### Choosing the biaxial strain in the (100) plane that gives MoSeS (C2/m) a wanted volume per atom

We want the biaxial strain in the (100) plane at which MoSeS (C2/m) has a volume per atom of 18.654 Å³, give or take 0.060 Å³. To find it we run LDA calculations with CP2K 2026.2. What we have to work with is a fixed set of settings, namely -2, -1, 0, +1 and +2 %.

The first run is at 0 %, and it comes out at 18.381 Å³. What we have so far is too low. Physics helps here: stretching a crystal usually gives it more volume. Following that, the next setting is +2 %, and it gives 18.942 Å³. A straight line through the last two runs reaches the target at about +1.0 %. The nearest setting we can use is +1 %, and it gives 18.660 Å³. That is within the tolerance of the target, so the search stops here.